Goal: among 15 crystals of space group I4/mcm, one with a maximum zone-centre phonon frequency without LO shift of 240.90 cm⁻¹, within 10.00 cm⁻¹. The maximum zone-centre phonon frequency without LO shift is calculated per candidate with PBEsol in the unnamed plane-wave code. Previous calculations provide the bulk modulus of each candidate. The table lists them.

```
candidate  bulk modulus (GPa)
GaInTe2                 28.74
Al5Pd                  100.18
AlInTe2                 29.05
Th2Ag                   82.41
RbInS2                  24.87
VMo4Si2Ge              240.46
Al5Ni                  101.81
Th2Cu                   82.36
InTlTe2                 26.67
Al5Ru                  110.43
Ti5AlSb2               127.16
Al5Pt                  110.19
Th2Zn                   75.69
SrB2C2                 134.47
RuSn2                  136.72
```

Among crystals of space group I4/mcm, a higher bulk modulus has mostly gone with a higher maximum zone-centre phonon frequency without LO shift in earlier results. The search uses this to choose candidates.

For VMo4Si2Ge, the first candidate, the calculation gives 409.90 cm⁻¹. The value is too high. RuSn2, with a lower bulk modulus of 136.72 GPa, comes next and gives 235.45 cm⁻¹. This crystal meets the target of 240.90 cm⁻¹, and the search stops here.